A search through crystals that contain tellurium for a specific density

We have 14 crystals that contain tellurium and want the one whose density is 4.80 g/cm³, give or take 0.20 g/cm³. Each candidate is calculated separately with MACE-MPA-0 in MACE.

For each candidate the mean atomic mass is already available:

```
candidate,mean atomic mass (u)
ZnBe3Cd2Te3Se3 (P31m),78.1
LaTaTe4 (Cmc2_1),138.4
GeSb2Te4 (I-4m2),118.1
ZrTeH2O6 (R-3),31.7
ScGeSbTe4 (I-4m2),107.1
Zn4TeSe2S (I-42m),72.4
Bi2Sb2Te5Se (Cm),137.8
CdHg4Te4Se (R-3m),150.4
ZnCu2GeTe4 (I-42m),96.9
Zn4Te2SeS (P4mm),78.5
Pt6TeSe5 (R32),141.1
MgTe (rock salt),76.0
Y5ScAs3Te3 (Cm),91.4
Zn4Hg4TeSe3S4 (P3m1),97.3
```

A rule of thumb from earlier work on crystals that contain tellurium: where the mean atomic mass is higher, the density is mostly higher. This guides the choice here.

First up is Zn4Hg4TeSe3S4, with a density of 6.20 g/cm³. The result is above the target, so I moved to a crystal with a lower mean atomic mass, namely Zn4TeSe2S (72.4 u). That gives 4.98 g/cm³. So this crystal is the one, found after two runs.